Finding the pressure that gives Pb2SeS (R-3m) a target band gap

Which pressure brings the band gap of Pb2SeS (R-3m) to 0.313 eV, give or take 0.006 eV? The answer comes from rev-vdW-DF2 calculations in VASP. The data set covers 0, 0.5, 1 and 2 GPa and no intermediate settings.

First, at 0 GPa: 0.358 eV. With the first run at an extreme setting and a result above the target, there is no room to go further out. The search continues with 0.5 GPa and obtains 0.329 eV. The last two runs, joined by a straight line, point to about 0.78 GPa. The nearest setting available is 1 GPa, and it gives 0.300 eV. The search ends without a match. Results for the neighbouring settings 0.5 GPa and 1 GPa enclose the target of 0.313 eV, yet both fall outside the tolerance. Of the two, 1 GPa comes closest, at 0.300 eV. Linear interpolation places the target at about 0.78 GPa.